This search goes through 11 crystals that contain gallium to find one with a minimum direct gap of 1.201 eV, within 0.100 eV. The minimum direct gap is calculated with LDA in FLEUR, one candidate at a time. The structures used here were relaxed beforehand with a different method, PBEsol. We already know the mean atomic mass of all candidates. It is listed below.

| candidate | mean atomic mass (u) |
|---|---|
| AlGaInP3 (P3m1) | 50.74 |
| Ga3AlN4 (P3m1) | 36.52 |
| Ga3As2P (P3m1) | 65.00 |
| Ga6PN5 (P31m) | 43.28 |
| Al2GaSbP2 (P3m1) | 51.23 |
| YGaN2 (P-4m2) | 46.66 |
| Al3GaO6 (R3) | 24.67 |
| GaP (wurtzite) | 50.35 |
| GaAl3N4 (P-43m) | 25.84 |
| ScGaN2 (P-4m2) | 35.67 |
| GaB2PN2 (I-4m2) | 25.06 |

Here a trend helps: among crystals that contain gallium, a higher mean atomic mass mostly goes with a smaller minimum direct gap, according to earlier results. This guides which candidate to try next. To start, we calculate ScGaN2 and obtain 2.779 eV. That is too high, so next is a crystal with a higher mean atomic mass: AlGaInP3, at 50.74 u. It gives 0.951 eV. A straight line through the last two results puts the target at a mean atomic mass of about 48.68 u. Among the crystals left, GaP comes nearest (50.35 u), and it gives 1.216 eV. That value is close enough to the target of 1.201 eV, and this crystal is the one the search was after. It took three runs.